**Strain along [001] under uniaxial stress as a means of adjusting the uniaxial stress of Nb3Sb (Pm-3n)**

Calculations with r2SCAN in VASP 6.6.1 were used to find the strain along [001] under uniaxial stress at which Nb3Sb (Pm-3n) has a uniaxial stress of -2.8 GPa, within 0.6 GPa. The calculations are limited to -2, -1, +1 and +2 %.

The starting point was +1 %, which gave 2.8 GPa. So far the result is too high. It is known that more stretching needs more tensile stress. The search therefore moves to -1 %. There the value is -3.0 GPa. This lies within the tolerance of the target value. No further runs are needed. An interpolation between the runs places the exact value of -2.8 GPa at about -0.93 %.